Matching a wanted ionisation energy within a set of films that contain antimony

Using PBEsol in GPAW 26.7.0 with local orbitals, we calculate the ionisation energy of 8 films that contain antimony one by one until a value of 5.41 eV, within 0.05 eV, turns up. These calculations start from structures that had already been relaxed with PBE.

For each candidate, the band gap from earlier calculations is listed here.

| candidate | crystal structure | film | band gap (eV) |
|---|---|---|---|
| SrZn2Sb2(11-20) | P-3m1 | 9.1 Å | 0.75 |
| Al2SbAs(11-20) | P3m1 | 4.2 Å | 1.70 |
| Ga5Sb3P2(110) | – | 11 Å, P at the surface | 0.15 |
| Ga5Sb3As2(110) | – | 11 Å, As at the surface | 0.38 |
| GaSb(110) | – | 11 Å, Sb at the surface | 0.43 |
| GaInSb2(11-20) | P3m1 | 4.5 Å | 1.38 |
| Ga5Bi2Sb3(110) | – | 11 Å, Bi at the surface | 0.32 |
| Ga5SbP4(100) | Imm2 | 4.0 Å | 1.77 |

Earlier results for films that contain antimony point to a trend. A larger band gap mostly comes with a higher ionisation energy, so we pick candidates accordingly. Candidate one: GaInSb2(11-20). Result: 4.96 eV. That's too low, so next is a crystal with a larger band gap: Ga5SbP4(100), at 1.77 eV. It gives 5.38 eV. The value is within the tolerance, so the search ends with this crystal after two runs.